The question is at which shear strain between [001] and [110] the maximum zone-centre phonon frequency without LO shift of BaSnO3 (cubic perovskite) reaches 618 cm⁻¹, within 1 cm⁻¹. This can be answered with calculations using r2SCAN in the unnamed plane-wave code. Only the following settings can be run: 0, +1.2, +2.4 and +3.6 %.

A first run at 0 % comes out at 615 cm⁻¹.

The first run used a setting at one end of the range, and its value came out too low. That leaves only the settings on one side, so the next run uses +1.2 %. It gives 618 cm⁻¹. This result is close enough to 618 cm⁻¹, and the search ends after two runs.